We used VASP 6.6.1 with PBE to work out which strain along [001] under uniaxial stress gave ZrHfC2 (P4/mmm) a volume per atom of 12.845 Å³, allowing 0.006 Å³ either way. Only the settings -0.5, 0, +0.5 and +1 % are admissible for the calculations.

At 0 %, the starting point, the calculation gave 12.802 Å³. Since stretching a crystal usually gives it more volume, and our value was too low, we went to +1 % next. It came out at 12.885 Å³.

The linear estimate from the last two runs put the target at about +0.52 %, so we went to +0.5 %, the nearest available setting. That gave 12.843 Å³. That fell inside the tolerance, and we were done after three runs.